Which of 9 crystals of space group C2/m that contain oxygen has an effective hole mass of 1.742 mₑ, within 0.020 mₑ? This is found by calculations with vdW-DF-C09 in SIESTA, one candidate at a time.

For each candidate, minimum direct gap has already been calculated. The results are given in the table.

```
candidate  minimum direct gap (eV)
ZrSi3O8                       2.93
Hf2SiGeO8                     1.37
Si3GeO8                       3.38
Mg3ZnO4                       3.65
SiGeSn2O8                     0.89
Si3CO8                        2.74
Zr2SiGeO8                     1.10
TiSi3O8                       1.66
Si3SnO8                       2.81
```

Among crystals of space group C2/m that contain oxygen, a larger minimum direct gap has mostly been found together with a smaller effective hole mass. The choice of candidates is guided by this. The first candidate is TiSi3O8. Its effective hole mass comes out as 1.389 mₑ. The result is too low. A smaller minimum direct gap is therefore sought. SiGeSn2O8 is chosen (0.89 eV), and it gives 2.335 mₑ. The last two results are joined by a straight line. It meets the target near a minimum direct gap of 1.37 eV. So Hf2SiGeO8 is taken, at 1.37 eV, and gives 1.713 mₑ. A straight line through the last two results puts the target at a minimum direct gap of about 1.35 eV. Of the crystals left, Zr2SiGeO8 comes nearest, with 1.10 eV. It gives 1.737 mₑ. This crystal is accordingly the one looked for, and no further crystals are examined.